# Target formation energy among crystals that contain cadmium

Among 10 crystals that contain cadmium, I search for a formation energy of −1.5240 eV/atom within 0.0400 eV/atom, using BLYP+D3 in SIESTA for one candidate after another.

The mean atomic mass of each candidate is already known and is listed below.

| candidate | structure | mean atomic mass (u) |
|---|---|---|
| ZnCd2Te3 | Cm | 112.17 |
| Cd12TeSeS10 | P1 | 78.17 |
| Mg2Zn3Cd2O7 | R3m | 41.54 |
| MgCd5S6 | P3m1 | 64.89 |
| MgCdCl4 | C2/m | 46.42 |
| ZnCdCl4 | C2/m | 53.27 |
| CdHgCl4 | C2/m | 75.80 |
| ZnCdO2 | Cmmm | 52.45 |
| Zn6Cd2TeSeS6 | Pm | 63.50 |
| CaZn2CdO4 | Amm2 | 43.41 |

Among crystals that contain cadmium, those with a higher mean atomic mass have mostly shown a higher formation energy in earlier results. I relied on this when selecting candidates.

The first candidate is ZnCdCl4, with a formation energy of −1.4713 eV/atom. The result is too high. I move to a lower mean atomic mass and try MgCdCl4 (46.42 u), which gives −1.9281 eV/atom. A straight line through the last two results puts the target at a mean atomic mass of about 52.48 u. Of the remaining candidates, ZnCdO2 comes nearest (52.45 u), and it gives −1.5137 eV/atom. So this crystal is the one I was looking for, found after three runs.